Mn3S4 (Fd-3m): finding the biaxial strain in the (111) plane that gives the wanted volume per atom

We calculate the volume per atom of Mn3S4 (Fd-3m) with PBE in VASP 6.6.1 at several values of the biaxial strain in the (111) plane, and stop when it reaches 18.072 Å³ within 0.050 Å³. We restrict the search to 0, +1.2, +2.4 and +3.6 %, since the setup allows runs at these settings only.

Our first run uses 0 % and returns 17.713 Å³. The current value is too low, and stretching a crystal usually gives it more volume. The next run therefore uses +1.2 % and returns 18.041 Å³. This is within the tolerance, so the search ends.